From 13 crystals that contain calcium, a crystal with a density of 4.6 g/cm³, within 0.1 g/cm³, is to be found. Candidates are calculated singly with PBE in VASP.

The following table gives the mean atomic mass of each candidate, known in advance.

```json
[
  {"candidate": "Ca4YB4", "structure": "P6/mmm", "mean atomic mass (u)": 32.50},
  {"candidate": "CaH5", "structure": "Imm2", "mean atomic mass (u)": 7.52},
  {"candidate": "Ca2Ta3O", "structure": "P6mm", "mean atomic mass (u)": 106.50},
  {"candidate": "CaAlBrCl3", "structure": "Cmmm", "mean atomic mass (u)": 42.22},
  {"candidate": "Ca2BO6", "structure": "Fm-3m", "mean atomic mass (u)": 20.77},
  {"candidate": "Ca2H5", "structure": "F222", "mean atomic mass (u)": 12.17},
  {"candidate": "CaO", "structure": "wurtzite", "mean atomic mass (u)": 28.04},
  {"candidate": "Ca2Sn2N", "structure": "P-3m1", "mean atomic mass (u)": 66.32},
  {"candidate": "CaAlBrCl3", "structure": "P4/mmm", "mean atomic mass (u)": 42.22},
  {"candidate": "CaZr2N3", "structure": "P4/mmm", "mean atomic mass (u)": 44.09},
  {"candidate": "Ca2Ge3N", "structure": "P4/mmm", "mean atomic mass (u)": 52.01},
  {"candidate": "Ca2Ru2Bi3", "structure": "P6/mmm", "mean atomic mass (u)": 129.89},
  {"candidate": "Ba2Ca", "structure": "P6/mmm", "mean atomic mass (u)": 104.91}
]
```

For crystals that contain calcium, earlier calculations indicate that the density is mostly higher where the mean atomic mass is higher. Candidates are selected with this in mind.

The search starts with Ca2Ge3N, for which 3.4 g/cm³ is obtained. This is too low, so a crystal with a higher mean atomic mass is taken next: Ca2Sn2N, with 66.32 u. It gives 4.6 g/cm³. The search among the crystals ends here, since this one fulfils the condition.